Search for the pressure that gives BaCd2S3 (Cmmm) a target volume per atom

The pressure is to be found at which BaCd2S3 (Cmmm) has a volume per atom of 25.8 Å³, within 0.1 Å³. Calculations are done with PBEsol in VASP. No settings other than 0, 1, 2 and 4 GPa are available for runs.

The first run is made at 0 GPa. Result: 27.2 Å³. So far the result is too high. It is known that pressure lowers the volume per atom. The next setting was therefore 1 GPa, which gave 26.4 Å³. A straight line through the last two runs reaches the target at about 1.7 GPa. The nearest available setting, 2 GPa, gives 25.8 Å³. The target is reached within the tolerance, and the search is stopped.